## On the elastic constant C44 of crystals that contain carbon and the choice of a crystal with a set value

To find which of 11 crystals that contain carbon reaches an elastic constant C44 of 152.4 GPa to within 5.0 GPa, candidates were calculated in turn using PET-OMat-S as implemented in UPET 0.3.1. The table below lists the candidates together with their formation energy, taken from earlier calculations.

```
candidate           formation energy (eV/atom)
TaSi5SnC5 (P3)                            0.38
CrAlMoC (P6_3mc)                         −0.20
Ge2Pb3C (P3m1)                            0.77
Zr3NbC4 (Pm-3m)                          −0.83
ZrSiC2 (R3m)                              0.03
Nb6C5N (P-31m)                           −0.56
Ta4NbC4 (I4/m)                           −0.67
Si4PbC5 (P3m1)                            0.25
HfNb4C3 (P6_3/mmc)                       −0.45
ZrSi5SnC5 (P3)                            0.31
Si3Sn2C5 (P3m1)                           0.32
```

Among crystals that contain carbon, a higher formation energy has in earlier results mostly gone with a lower elastic constant C44, which served as a guide in choosing the next candidate.

The first candidate is Ge2Pb3C, whose elastic constant C44 comes out as 18.1 GPa. Since the value falls short of the target, the next candidate is Zr3NbC4, whose formation energy is lower at −0.83 eV/atom. Its result is 152.2 GPa. Its result meets the target of 152.4 GPa within the tolerance, which identifies it as the crystal sought.